The aim was to find the strain along [0001] under uniaxial stress for which AlGa3Sb4 (R3m) has a mean nearest-neighbour distance of 2.7159 Å, to a tolerance of 0.0020 Å. Calculations were carried out with RPBE in SIESTA. Runs are available at -2, -1, 0, +1 and +2 % and at no other settings.

The first calculation, at +2 %, gave 2.7372 Å. The current result was too high, and given that stretching a crystal usually moves its atoms apart, the appropriate next setting was 0 %. This run returned 2.7293 Å. As the shift was in the right sense but too small, the search continued to -2 %, where the value was 2.7018 Å. A straight line through the last two points reaches the target at about -1.0 %. The nearest available setting is -1 %, which gave 2.7164 Å. With this value inside the tolerance, the search was concluded.